## Finding the pressure that gives Al4Sb2AsP (Pm) a chosen lattice parameter c

What pressure brings the lattice parameter c of Al4Sb2AsP (Pm) to 8.2728 Å? We accept anything within 0.0090 Å and find it with PBE calculations in VASP 6.6.1. The settings we can run are 0, 1.5, 3 and 4.5 GPa, and those are the only ones available to us.

At 0 GPa, our first calculation comes out at 8.4002 Å.

The value so far is too high. We know that pressure usually shortens the lattice parameters, so the next setting should be on the side this points to. That is 3 GPa, and it gives 8.2789 Å.

That falls within the tolerance, so we are done.